## Strain along [100] under uniaxial stress as a control on the volume per atom of GaInTe2 (I222)

The target is a volume per atom of 31.249 Å³ for GaInTe2 (I222), within 0.020 Å³. We calculate with PBE in GPAW to locate the strain along [100] under uniaxial stress that gives it. Runs are available at 0, +0.75, +1.5 and +2.25 % and at no other setting.

The first run, at 0 %, gives 30.918 Å³. With the value too low, the study turns to the side that the physics favours, because stretching a crystal usually gives it more volume. It runs +0.75 % and obtains 31.029 Å³.

From the last two runs, a linear estimate puts the target at about +2.24 %. The run at +2.25 %, the nearest available setting, returns 31.257 Å³. With this the search reaches 31.249 Å³ within the tolerance and stops.

We collect all runs in the following table, in the order in which they are made.

```
strain (%),volume per atom (Å³)
0,30.918
0.75,31.029
2.25,31.257
```